The density of Si3Ge2Sn5 (R3m) was to be brought to 4.81 g/cm³, within 0.01 g/cm³, by choosing the strain along [0001] under uniaxial stress. Each run used PET-MAD-S 1.6 in UPET. Runs were possible only at -1.5, 0, +1.5 and +3 %.

The search started at 0 %, which gave 4.89 g/cm³. The last value came out too high. As stretching a crystal usually lowers its density, the appropriate side was clear, and +3 % produced 4.81 g/cm³. This was within the tolerance, and the search for 4.81 g/cm³ ended after two runs.